At which biaxial strain in the (0001) plane does the electronic permittivity of LaCl3 (P6_3/m) come to 3.607, within 0.006? This is determined with PBE in VASP. No settings other than 0, +1.2, +2.4 and +3.6 % were considered in the runs.

At 0 %, the first run yields 3.737. Since the value at the extreme setting was already too high, the search is limited to the settings on one side. +1.2 % is tried next and gives 3.696. A linear estimate from the last two runs places the target at about +3.8 %, so the nearest available setting, +3.6 %, is used. It gives 3.609. The target of 3.607 is met within the tolerance, and the search is stopped.